We look for a crystal with a band gap of 1.6 eV, give or take 0.1 eV, among 10 crystals that contain aluminium. The band gap is computed for one candidate after another, with PW91 in SIESTA 5.4.2. For each candidate, the mean nearest-neighbour distance from earlier calculations is as follows.

| candidate | structure | mean nearest-neighbour distance (Å) |
|---|---|---|
| AlAgSeS | P-4 | 2.42 |
| VAlC2 | R-3m | 2.10 |
| AlInAs2 | P-6m2 | 2.61 |
| AlInBi2 | Amm2 | 3.09 |
| AlInO3 | P6_3/mmc | 1.96 |
| AlNi | CsCl type | 2.51 |
| Al3Sb2As | I-4m2 | 2.62 |
| AlIn2SbP2 | I-4m2 | 2.56 |
| BaZrAl2O6 | P4/mmm | 2.02 |
| Al2CoRu | I4/mmm | 2.54 |

Past results for crystals that contain aluminium point the way: a larger mean nearest-neighbour distance has mostly come with a smaller band gap, and the choice follows from that.

The first candidate is VAlC2, and its band gap comes out as 0.0 eV. Below the target. AlInO3 has a smaller mean nearest-neighbour distance, 1.96 Å, and gives 2.0 eV. From a straight line through the last two results, the target lies at a mean nearest-neighbour distance of about 1.99 Å. The best match left is BaZrAl2O6, with 2.02 Å, and it gives 1.7 eV. So this is the one, and no further candidates need checking.